I ask which of 10 crystals that contain germanium has a density of states near the Fermi level of 0.547 states/eV per atom, within 0.030 states/eV per atom, and calculate the density of states near the Fermi level one candidate at a time with AM05 in VASP 6.6.1.

From earlier calculations, I have the following values of volume per atom for the candidates.

```
candidate    structure  volume per atom (Å³)
Pt4GePb          P-6m2                 16.44
V6FeGe            Pm-3                 12.54
LaIr3Ge2        P6/mmm                 17.40
SiGe         NiAs type                 17.42
SiGe2         P6_3/mmc                 17.03
Mn2ZnCoGe2       P-6m2                 12.58
Ti3Pd3Si2Ge      P-62m                 14.77
Nb3Co3Si2Ge        P-6                 13.35
CaGe2             R-3m                 23.64
GeSn          wurtzite                 28.89
```

For crystals that contain germanium, earlier results indicate that the density of states near the Fermi level is mostly lower where the volume per atom is larger. This guides my choice. A first calculation for SiGe yields 0.342 states/eV per atom. The value lies below the target, so I select Nb3Co3Si2Ge, with a smaller volume per atom of 13.35 Å³. I find 0.907 states/eV per atom. A linear estimate from the last two points gives a volume per atom of about 15.94 Å³. I therefore calculate Pt4GePb, with 16.44 Å³ the closest remaining, and get 0.567 states/eV per atom. This crystal matches the target of 0.547 states/eV per atom within the tolerance, so it is the one I was looking for. The search took three runs.